Out of 12 crystals of two elements, one is sought whose longitudinal speed of sound equals 6.13 km/s within 0.30 km/s. The longitudinal speed of sound is computed candidate by candidate with GFN1-xTB in tblite.

The mean atomic mass is already known for every candidate. The table below lists it.

```
candidate    structure  mean atomic mass (u)
Si5Sn3              Pm                    62
TaW6              C2/m                   183
SiSn            P6_3mc                    73
BN         zinc blende                    12
BeSe         rock salt                    44
Si9Ge5              Cm                    44
BP         zinc blende                    21
TiC        zinc blende                    30
Ge4C             I-4m2                    61
ZrSe2         I4_1/amd                    83
BAs        zinc blende                    43
SiGe       zinc blende                    50
```

For crystals of two elements, the longitudinal speed of sound has mostly decreased as the mean atomic mass increased in earlier results. The choice of the next candidate follows this pattern. First, BeSe is examined. Its longitudinal speed of sound is 6.65 km/s. The target lies below this value. The next crystal should have a higher mean atomic mass, and SiGe, at 50 u, is chosen. Its result is 5.97 km/s. This is the crystal that was looked for. No further candidate needs to be examined.